Search over share of Te replaced by S for a given lattice parameter b of Zn4Te3Se (R3m)

This part of the data set records a search for the share of Te replaced by S that brings the lattice parameter b of Zn4Te3Se (R3m) to 3.92 Å, to within 0.02 Å, using calculations with PET-MAD-S 1.6 in UPET. Calculations in this data set can be run only at 0, 16.7, 50, 83.3 and 100 %, and no intermediate settings are available.

The initial run is made at 16.7 % and gives 4.18 Å. Being too high, this first value calls for a second run to find the direction. At 83.3 % the result is 3.92 Å. This meets the target of 3.92 Å within the tolerance, and the search stopped after two runs in total.